Finding a wanted volume per atom among crystals of space group P2/m

Find one of 10 crystals of space group P2/m whose volume per atom is 20.216 Å³, within 0.300 Å³. You compute the candidates one after another using r2SCAN+D3(BJ) in VASP 6.6.1.

The mean atomic mass is known for all candidates and appears in the following table.

\begin{tabular}{lr}
\hline
candidate & mean atomic mass (u) \\
\hline
NbAlAs2I2 & 87.3 \\
ZrHfSe4 & 97.6 \\
ZrHfTa2Te8 & 137.7 \\
Ti2TaReS8 & 59.9 \\
Zr2HfTiSe8 & 86.7 \\
ZrHfTa2Se8 & 105.3 \\
ZrSnSe2S2 & 72.0 \\
ZrSeS & 67.4 \\
HfPtSe4 & 114.9 \\
GaCuCl4 & 45.8 \\
\hline
\end{tabular}

Among crystals of space group P2/m, those with a higher mean atomic mass mostly have a larger volume per atom in earlier results, and this guides our choice.

You start with ZrHfTa2Te8, which gives 28.726 Å³. To bring the value down, you take Ti2TaReS8, with a lower mean atomic mass (59.9 u), and obtain 19.008 Å³. Joining the last two results by a straight line, you expect the target at a mean atomic mass of about 69.6 u. You pick ZrSeS, at 67.4 u, and get 24.194 Å³. The search ends here without a match. The results so far and the rule that guides the search place the mean atomic mass of the wanted crystal between 59.9 u and 67.4 u, but none of the untried candidates lies in that range. The closest result is that of Ti2TaReS8, at 19.008 Å³.